**Finding the pressure that gives TiCu3O4 (P2/m) the wanted lattice parameter a**

The question here is at which pressure the lattice parameter a of TiCu3O4 (P2/m) reaches 5.4534 Å, within 0.0070 Å. I answer it with calculations using r2SCAN in VASP 6.6.1. For reference, the settings that can be run are 0, 1.5, 3 and 4.5 GPa. Values in between cannot be computed directly.

At 4.5 GPa the result is 5.3258 Å. The value so far is too low. Since pressure usually shortens the lattice parameters, the next run moves to 3 GPa, which gives 5.3668 Å. A linear estimate from the last two points puts the target near −0.2 GPa. I run at 0 GPa, the closest setting, and get 5.4561 Å. That is close enough to the target of 5.4534 Å, and the search stops after three runs.